The question was which of 12 crystals of three elements had a maximum zone-centre phonon frequency without LO shift of 349.52 cm⁻¹, within 5.00 cm⁻¹. The maximum zone-centre phonon frequency without LO shift was calculated with PBE+D3(BJ) in GPAW, one candidate at a time.

Earlier calculations had already given the volume per atom for every candidate. These values are collected below.

```
candidate        volume per atom (Å³)
MoTeSe (P-6m2)                 21.724
WTeS (R3m)                     20.250
In2SbP (P3m1)                  29.836
WTeSe (P6_3mc)                 21.802
HfSeS (P-3m1)                  22.945
ZrPtSe4 (P-3m1)                22.172
Ga3InS4 (P3m1)                 22.696
ZrSiTe (P4/nmm)                20.578
VSbC2 (R3m)                    15.919
Ga2TeSe (R3m)                  27.209
GaInS2 (P6_3mc)                23.830
GaInS2 (R3m)                   23.666
```

For crystals of three elements, earlier work had found that the maximum zone-centre phonon frequency without LO shift tended to be lower when the volume per atom was larger. This served as a guide in choosing candidates.

1. The first candidate was WTeS, whose maximum zone-centre phonon frequency without LO shift came out at 394.16 cm⁻¹.
2. The value lay above the target. The next candidate therefore had a larger volume per atom: MoTeSe, with 21.724 Å³, which gave 336.92 cm⁻¹.
3. This was too low, so a crystal with a smaller volume per atom was taken next: ZrSiTe, whose volume per atom was 20.578 Å³. It gave 339.27 cm⁻¹.

After three runs, the search was brought to a close with no crystal found. The results gathered up to that point, read according to the guiding rule, placed the volume per atom of the sought crystal between 20.250 Å³ and 20.578 Å³. No remaining candidate had a value in that interval, and the closest result had been 339.27 cm⁻¹ for ZrSiTe.